Finding the shear strain between [1-100] and [11-20] that gives AlBN2 (P3m1) a chosen mean nearest-neighbour distance

Using PET-MAD-S 1.6 in UPET, we look for the shear strain between [1-100] and [11-20] at which AlBN2 (P3m1) has a mean nearest-neighbour distance of 1.6356 Å, give or take 0.0006 Å. Runs are limited to 0, +0.75, +1.5 and +2.25 %, and no other setting can be chosen.

We start at 0 % and obtain 1.6433 Å.

With the first result too high and the first setting already at the edge of the range, there is only one direction left to search. Running +1.5 % next gives 1.6369 Å.

That step helped but did not reach the target. A run further on, at +2.25 %, gives 1.6341 Å.

At this point the search has run out of settings to try. The results for +1.5 % and +2.25 %, which sit next to each other, lie on either side of 1.6356 Å, but both fall outside the tolerance. We report +1.5 % as the closest, with 1.6369 Å, and note that linear interpolation would place the target near +1.85 %.

For reference, all of the runs are collected here in the order they were carried out.

| strain (%) | mean nearest-neighbour distance (Å) |
|---|---|
| 0 | 1.6433 |
| 1.5 | 1.6369 |
| 2.25 | 1.6341 |